### Finding a crystal with a set effective hole mass among crystals of space group P3m1

This search runs through 8 crystals of space group P3m1 one by one. It stops at an effective hole mass of 1.3 mₑ, within 0.1 mₑ. All calculations use PBE in SIESTA. Structure relaxation used a different method: PBEsol. Earlier calculations give the minimum direct gap of each candidate:

\begin{tabular}{lr}
\hline
candidate & minimum direct gap (eV) \\
\hline
Ga2InP3 & 1.087 \\
Sc2AlGaSb4 & 0.682 \\
ScAl4BN6 & 2.440 \\
ZrSi2GeO8 & 4.088 \\
ZrHfGeO6 & 2.299 \\
AlGaInP3 & 1.245 \\
GaIn2BN4 & 0.521 \\
ZnBeCd4Te4Se2 & 0.524 \\
\hline
\end{tabular}

Earlier results cover crystals of space group P3m1. In these, the effective hole mass is mostly larger where the minimum direct gap is larger. The search uses this as a guide.

The first candidate is ZnBeCd4Te4Se2. Its effective hole mass comes out at 0.2 mₑ. That is too low. The next candidate has a larger minimum direct gap: ScAl4BN6, at 2.440 eV. It gives 1.1 mₑ. The result falls short of the target. So the search moves to a larger minimum direct gap, picking ZrSi2GeO8 (4.088 eV). The result is 1.8 mₑ. The search ends without a match. Based on the results so far and the rule that guided the search, the wanted crystal should have a minimum direct gap between 2.440 eV and 4.088 eV. No untried candidate falls in that range. The closest result was that of ScAl4BN6, at 1.1 mₑ.